The task is to find, among 16 crystals of four elements, one with a maximum zone-centre phonon frequency without LO shift of 381.8 cm⁻¹, give or take 20.0 cm⁻¹. Each candidate is calculated in turn with r2SCAN in the unnamed code.

The bulk modulus of every candidate is known from previous calculations. Here they are.

| candidate | bulk modulus (GPa) |
|---|---|
| Hf2WCN2 (P3m1) | 286.7 |
| RbGe2AsBr2 (P-6m2) | 34.3 |
| Ba3ZrSn2O9 (P-3m1) | 160.6 |
| GaCd2CuS4 (I-42m) | 70.3 |
| BeCd3Se2S2 (Cmm2) | 62.0 |
| Na2TaNbO6 (P4/mmm) | 206.1 |
| TaW2MoC4 (Pmm2) | 365.2 |
| HfSiN2O (P2_1) | 86.4 |
| AlGa5SbP5 (P3m1) | 79.7 |
| SrZrAg2S4 (Cmm2) | 56.6 |
| TiSi2SnO8 (Cmmm) | 264.4 |
| LuYAl2O6 (Imm2) | 208.7 |
| BeCd2Se2S (I-4m2) | 62.0 |
| Sr4GeSnO8 (C2/m) | 130.5 |
| Ca4BiPO (I4mm) | 52.9 |
| HfAl2W3C2 (P3m1) | 203.9 |

In earlier results for crystals of four elements, those with a higher bulk modulus mostly had a higher maximum zone-centre phonon frequency without LO shift. This rule shapes which candidate comes next.

1. We start with AlGa5SbP5. The calculation gives 446.9 cm⁻¹.
2. This is above the target. A candidate with a lower bulk modulus should help, and Ca4BiPO has one, at 52.9 GPa. Its result is 377.9 cm⁻¹.

The result falls within the tolerance. This is the crystal the search set out to find.